To find a Fermi velocity of 2.91 ×10⁵ m/s within 0.10 ×10⁵ m/s among 10 crystals of four elements, the candidates are calculated one by one with AM05 in Elk. The crystal structures used in these calculations had previously been relaxed with PBEsol. The table below lists each candidate together with its mean atomic mass, which is known beforehand.

| candidate | structure | mean atomic mass (u) |
|---|---|---|
| AlGaSbN | P3m1 | 58.12 |
| AlBSbAs | P3m1 | 58.62 |
| TiTaCN | P3m1 | 63.71 |
| NiPdPtRu | Pmmm | 115.32 |
| HfTaCN | P3m1 | 96.36 |
| ZrTaCN | P3m1 | 74.55 |
| HfSnSO | P3m1 | 86.31 |
| AlNiCuRu | P4mm | 62.57 |
| TaMoCN | P3m1 | 75.73 |
| AlNiCuIr | P4mm | 85.36 |

For crystals of four elements, earlier results indicate that the mean atomic mass and the Fermi velocity mostly move in opposite directions: a higher mean atomic mass tends to accompany a smaller value of Fermi velocity. The choice of candidates follows this. The first candidate is AlNiCuIr, with a Fermi velocity of 3.09 ×10⁵ m/s. The result lies above the target. The search therefore moves to HfSnSO, whose mean atomic mass is higher at 86.31 u, and obtains 3.47 ×10⁵ m/s. Against the rule of thumb, the result for HfSnSO lies further from the target. The mean atomic mass alone does not determine the outcome, so the search proceeds. To bring the value down, the next candidate is HfTaCN, with a higher mean atomic mass of 96.36 u. Its result is 5.02 ×10⁵ m/s. Contrary to the rule of thumb, HfTaCN lies further from the target than the previous candidate. Other factors besides the mean atomic mass evidently matter, and the search goes on. To bring the value down, the next candidate is NiPdPtRu, with a higher mean atomic mass of 115.32 u. Its result is 2.86 ×10⁵ m/s. This is the crystal that was looked for, and the search ends.